At which biaxial strain in the (010) plane does the mean nearest-neighbour distance of ZrTiO4 (Cm) reach 1.9169 Å, within 0.0010 Å? We answer this with PET-MAD-S 1.6 calculations in UPET. The calculations can be set up for the following settings and no others: -2.4, -1.2, 0, +1.2 and +2.4 %.

At 0 %, the first calculation yields 1.9126 Å.

The value so far is too low. Since stretching a crystal usually moves its atoms apart, the next run uses +1.2 %. It gives 1.9193 Å. No available setting meets the target of 1.9169 Å. It lies between the results for the neighbouring settings 0 % and +1.2 %, but both miss the tolerance. The best of the two is +1.2 %, which gives 1.9193 Å. Linear interpolation places the target near +0.8 %.